Tuning the minimum direct gap of Al6AsP5 (P-4m2) by pressure

Calculations with PBEsol in ABINIT were used to determine the pressure for which Al6AsP5 (P-4m2) reaches a minimum direct gap of 1.344 eV, within 0.004 eV. Calculations are available only at 0, 1, 2, 3 and 4 GPa, so the answer is limited to these settings.

The first run, at 0 GPa, gives 1.370 eV. With the first run at an extreme setting giving too high a value, there was only one way to go, and 2 GPa was run next, giving 1.326 eV. By a linear estimate from the last two results the target lies near 1.2 GPa, so the next run was at 1 GPa, the closest available, giving 1.347 eV. That is close enough to the target, 1.344 eV, and the search stops here after three runs.